The target is a lattice parameter a of 6.0387 Å for Zn2Al3GaO8 (R-3m), with a tolerance of 0.0300 Å. The setting varied is the share of Al replaced by In. Each run uses MACE-MPA-0+D3(BJ) in MACE. Calculations could be carried out at 0, 33.3, 66.7 and 100 % and at no other settings.

Run one is at 100 %, with a result of 6.2906 Å. Since the first setting lies at one end of the range, a result that is too high leaves only one side open. The search moves to 33.3 %. This run gives 6.0306 Å. This is close enough to the target value of 6.0387 Å. The search therefore ends.